### Which of the crystals of four elements has the wanted minimum direct gap

Problem: which of the 13 crystals of four elements has a minimum direct gap of 3.2 eV, to within 0.2 eV? The minimum direct gap is calculated with r2SCAN+D3(BJ)-ATM in the unnamed plane-wave code, one candidate at a time. The crystal structures had previously been relaxed with r2SCAN. For every candidate the mean atomic mass is known in advance:

| candidate | mean atomic mass (u) |
|---|---|
| ScIn2Cu3O6 (C2/m) | 47 |
| NaZr2BiO6 (R3) | 51 |
| In2SiGeO7 (Cm) | 40 |
| ZrHf2SnO8 (R3m) | 58 |
| Al3In3Sb5As (Pmm2) | 92 |
| Mg2GeSnO6 (C2/m) | 34 |
| Cd3Hg2Se2S3 (R3m) | 99 |
| Sc2AlInO6 (R3) | 33 |
| KNa2AsO4 (I-42m) | 28 |
| CuCSN (P6_3mc) | 30 |
| ZrHf2GeO8 (R3m) | 54 |
| TaNbV2O10 (Pm) | 38 |
| AlInBAs3 (Cm) | 63 |

We are guided by earlier results for crystals of four elements: where the mean atomic mass is higher, the minimum direct gap is mostly smaller.

Starting with Al3In3Sb5As, the calculated minimum direct gap is 0.8 eV. The value is too low. Moving to a lower mean atomic mass, ZrHf2GeO8 (54 u) gives 2.8 eV. A straight line through the last two results puts the target at a mean atomic mass of about 46 u. Of those left, ScIn2Cu3O6 is nearest (47 u) and gives 1.4 eV. Contrary to the rule of thumb, ScIn2Cu3O6 took the result further from the target. The mean atomic mass alone does not decide the matter, and we go on. Since the value falls short of the target, we choose a lower mean atomic mass: KNa2AsO4 (28 u), which gives 4.6 eV. Too high, so In2SiGeO7 is tried next, with its higher mean atomic mass of 40 u. Result: 3.2 eV. The result agrees with the target of 3.2 eV within the tolerance, so this is the crystal sought.